Search over biaxial strain in the (11-20) plane for a target band gap of AlBN2 (R3m)

Calculations with PBEsol in VASP 6.6.1 were used to find at which biaxial strain in the (11-20) plane the band gap of AlBN2 (R3m) came to 2.928 eV, within 0.009 eV. No runs were possible at settings other than -3, -2, -1 and 0 %.

A first run was made at 0 %, giving 3.010 eV.

The value from the first run, made at the edge of the available settings, was too high. This left settings on one side only. -1 % came next and gave 2.986 eV.

The straight line through the two latest points met the target at about -3.4 %. At -3 %, the nearest available setting, the result was 2.837 eV.

From the last two runs, a linear estimate placed the target near -1.8 %. The closest setting that could be used was -2 %, where the value was 2.928 eV.

Since this lay within the tolerance, the search was complete.